A prescribed mean nearest-neighbour distance for MnFe6Co (Pmm2) and the pressure required to reach it

It is asked at which pressure the mean nearest-neighbour distance of MnFe6Co (Pmm2) reaches 2.397 Å, within 0.002 Å. The question is answered by calculations with PBE in VASP 6.6.1. The settings open to calculation are restricted to 0, 4, 8, 12 and 16 GPa.

The starting point is 0 GPa, for which 2.407 Å is found. The value obtained so far is too high. Since pressure usually brings the atoms closer together, the next run is made at 8 GPa, which gives 2.387 Å. From a straight line through the two most recent results, the target is expected at about 4.0 GPa. At 4 GPa, the closest setting available, 2.397 Å is obtained. This value lies within the tolerance of the target, so the search is concluded after three runs.